**The minimum direct gap of crystals that contain cadmium and the search for a specified value**

Which of 14 crystals that contain cadmium has a minimum direct gap of 1.246 eV, to within 0.080 eV? To answer this, candidates are calculated one after another with revPBE in SIESTA 5.4.2. Earlier calculations provide the volume per atom for every candidate, as given in the following table.

```
candidate,structure,volume per atom (Å³)
CdBiS2Br,C2/m,27.341
Cd4Pb2TeS5,P3m1,31.018
Zn3Cd2TeSe4,Imm2,28.777
Cd5Te2Se2S,R3m,32.010
CdSi2SnO7,C2,12.648
ZnBeCd2Se4,Pm,25.853
TiCdSi2O7,C2,11.925
CdPbSe2,R-3m,27.714
MgCd3Se4,P3m1,30.524
BeCd2HgSe4,Pm,27.169
Mg2ZnCdSe4,Pm,27.557
BeCd2HgS4,Pm,23.459
CsCd4As3,P4/mmm,29.122
CdZnS2,P3m1,24.147
```

Earlier results for crystals that contain cadmium show that those with a larger volume per atom mostly have a smaller minimum direct gap. This guides the choice of candidates.

The first calculation, for Mg2ZnCdSe4, gives 1.703 eV.

Since the result is too high, the search moves to a larger volume per atom. The candidate Cd4Pb2TeS5, whose volume per atom is 31.018 Å³, gives 1.216 eV.

Accordingly, this is the crystal sought, and the search is concluded.